A search among crystals that contain phosphorus for a given band gap

Among 14 crystals that contain phosphorus, a crystal with a band gap of 0.55 eV, within 0.06 eV, is sought. Each candidate is calculated in turn with PBEsol+D3(BJ) using PySCF. The geometries used here had been relaxed with PBE. The table below gives the known mean atomic mass of each candidate.

```
candidate            mean atomic mass (u)
Ga3In3SbAs2P3 (Pm)                   76.5
Cd2P3Cl (C2/c)                       58.9
Al4In2Sb4AsP (P3m1)                  77.5
Ga3In3SbP5 (Pm)                      69.2
InP (zinc blende)                    72.9
Cd4P6ICl (C2)                        66.5
Al4Sb2AsP (P-42m)                    57.2
GaAlP2 (R3m)                         39.7
AlIn3As2P2 (R3m)                     72.9
GaAlP2 (P-4m2)                       39.7
Al4SbAs2P (P-42m)                    51.3
AlGaSbP (R3m)                        62.4
Al4B2Sb4AsP (P3m1)                   60.2
Al4Sb3P (P-43m)                      63.0
```

Earlier results for crystals that contain phosphorus show that a higher mean atomic mass mostly comes with a smaller band gap. This trend guides the choice of candidates.

For InP, the first candidate, the band gap comes out as 0.35 eV. The result is too low. The next candidate, Ga3In3SbP5, has a lower mean atomic mass (69.2 u) and gives 0.00 eV. Contrary to expectation, Ga3In3SbP5 gave a result further from the target, so the mean atomic mass is not the sole determinant. The search proceeds. Since the value falls short of the target, a crystal with a lower mean atomic mass is chosen next. This is Al4Sb2AsP, at 57.2 u, which gives 0.53 eV. This crystal therefore meets the criterion, and the search stops after three runs.